# Searching among crystals that contain silver for a prescribed band gap

Calculations with r2SCAN+SOC in the unnamed code are performed on one candidate at a time to find which of 10 crystals that contain silver has a band gap of 1.60 eV, within 0.06 eV.

The following table lists the candidates together with their mean nearest-neighbour distance, taken from earlier calculations.

```json
[
  {"candidate": "AgCSN", "structure": "R3m", "mean nearest-neighbour distance (Å)": 1.54},
  {"candidate": "Zr4Ti4ZnAg3", "structure": "I4mm", "mean nearest-neighbour distance (Å)": 2.84},
  {"candidate": "Zr4Ti4Ag3Hg", "structure": "I4mm", "mean nearest-neighbour distance (Å)": 2.87},
  {"candidate": "Al3AgAs2Se2", "structure": "P-4m2", "mean nearest-neighbour distance (Å)": 2.46},
  {"candidate": "ZnAg2SiSe2S2", "structure": "C2", "mean nearest-neighbour distance (Å)": 2.30},
  {"candidate": "AgPt7", "structure": "Fm-3m", "mean nearest-neighbour distance (Å)": 2.79},
  {"candidate": "TiZnAg2", "structure": "Heusler", "mean nearest-neighbour distance (Å)": 2.75},
  {"candidate": "VAg3O4", "structure": "I-42m", "mean nearest-neighbour distance (Å)": 1.95},
  {"candidate": "In2AgAuS4", "structure": "I-4", "mean nearest-neighbour distance (Å)": 2.50},
  {"candidate": "TlAgSe", "structure": "Pnma", "mean nearest-neighbour distance (Å)": 2.85}
]
```

The choice of candidates was guided by earlier results for crystals that contain silver, according to which those with a larger mean nearest-neighbour distance mostly show a smaller band gap. Calculation of TlAgSe as the first candidate yields 0.74 eV. To raise the result, a crystal with a smaller mean nearest-neighbour distance is selected: Al3AgAs2Se2 (2.46 Å). Its calculation yields 1.60 eV. The target of 1.60 eV is reached within the tolerance, and the search was completed after two runs with this crystal.